At which strain along [100] under uniaxial stress does the mean nearest-neighbour distance of LaYCu2Sb4 (P4mm) reach 2.906 Å, within 0.001 Å? Calculations with r2SCAN in VASP answer this. Only the settings -2.4, -1.2, 0, +1.2 and +2.4 % are available for the runs, so the answer has to be one of these.

Starting at +1.2 %, we obtain 2.902 Å.

The value so far is too low. Since stretching a crystal usually moves its atoms apart, the next setting to try is +2.4 %, which gives 2.906 Å.

At +2.4 %, the value is 2.906 Å, which meets the target of 2.906 Å. The search took two runs.